The minimum direct gap of V2MoO8 (Cmm2) as a function of the biaxial strain in the (001) plane

To find out at which biaxial strain in the (001) plane the minimum direct gap of V2MoO8 (Cmm2) equals 2.69 eV to within 0.02 eV, a series of HSE06 calculations was run in Quantum ESPRESSO 7.5. For the structures, I used geometries that had been relaxed earlier with r2SCAN. Only the settings -2, -1, 0, +1 and +2 % were available for the runs.

The search begins at 0 %, where the result is 2.66 eV. The result is below the target, but with only one run it is not clear in which direction to change the setting, so I ran a second calculation at +2 %, giving 2.44 eV. The previous step went the wrong way, and so the next run at -2 %, on the other side, gives 2.84 eV. As the target is somewhere between the results at -2 % and 0 %, a run at -1 %, between the two, was made next, and the result is 2.74 eV. Neither -1 % nor 0 % meets the tolerance, although the target of 2.69 eV lies between their results and the two settings are neighbours. The closest result is 2.66 eV, from 0 %. Drawing a straight line between both results gives about -0.4 % for the target.